The basal-plane Drude plasma energy of AlCo (CsCl type) should come to 4.155 eV, within 0.010 eV. The question is which strain along [001] under uniaxial stress achieves this, and PBEsol calculations in the unnamed code settle it. Runs were possible at a fixed set of values, namely -2, -1, +1 and +2 %.

At −1 %, the first calculation yields 4.102 eV.

The value is too low. One run cannot tell us the direction, so we try +2 % next. The result is 3.900 eV.

The last two runs define a straight line. It hits the target at roughly −1.8 %. At −2 %, the nearest setting, the value is 4.161 eV.

This meets the target closely enough, and the search ends.